### Searching crystals that contain zinc for a wanted minimum direct gap

Which of these 10 crystals that contain zinc has a minimum direct gap of 4.26 eV, within 0.10 eV? I calculated the minimum direct gap one candidate at a time with PBE+D3 in CP2K. The geometries used here were relaxed with PBE first.

The mean atomic mass is already known for each candidate:

```
candidate,mean atomic mass (u)
Zn3CdSe4 (Pmm2),78.05
ZnS (P6_3mc),48.72
MgZn3O4 (Amm2),35.56
ZnHgPbTe3 (P3m1),142.66
MgZnAl4O8 (F-43m),23.26
BaZnAsF (P4/nmm),74.16
ZnSiN2 (P2_1/c),30.37
Zn4SiGeO8 (I-4),35.02
MgZn3O4 (P3m1),35.56
NaZnP2HO7 (P-1),21.94
```

Earlier results for crystals that contain zinc show that those with a higher mean atomic mass mostly have a smaller minimum direct gap. That guides which candidate to try. MgZn3O4 (P3m1) goes first and comes out at 1.12 eV. Too low. Going to a lower mean atomic mass, I picked NaZnP2HO7 (21.94 u), which gives 4.58 eV. A linear estimate from the two most recent results suggests a mean atomic mass of approximately 23.20 u. The nearest remaining candidate is MgZnAl4O8, with 23.26 u, which yields 4.29 eV. This crystal fits the target of 4.26 eV. The search ends here.